Matching a required elastic constant C44 within crystals that contain indium

Which of 10 crystals that contain indium has an elastic constant C44 of 85.57 GPa, within 4.00 GPa? The elastic constant C44 is calculated with SevenNet-0 in SevenNet 0.13.0 for one candidate at a time. Earlier calculations give the formation energy of each candidate, listed in the following table.

| candidate | structure | formation energy (eV/atom) |
|---|---|---|
| InAg2Au | P4/mmm | -0.1065 |
| LiInIr4O8 | F-43m | -0.7769 |
| Sc3In2N5 | I4/mmm | -1.0719 |
| AlIn2Bi3 | P3m1 | 0.0393 |
| Al2Ga3InSb6 | P3m1 | -0.1462 |
| ScGa2InO6 | P-3m1 | -2.2419 |
| AlIn6As7 | I-4m2 | -0.2613 |
| In2TeS | R-3m | -0.3443 |
| Sc2GaInN4 | P4/mmm | -0.9314 |
| In4C3 | R-3m | 0.9074 |

For crystals that contain indium, earlier results indicate that the formation energy and the elastic constant C44 mostly move in opposite directions: a higher formation energy tends to accompany a smaller value of elastic constant C44. The choice of candidates follows this.

Starting with LiInIr4O8, the elastic constant C44 is found to be 28.40 GPa. This result is too low, so the next candidate has a lower formation energy: ScGa2InO6, with -2.2419 eV/atom. It gives 86.82 GPa. This is the crystal that was looked for, and the search ends.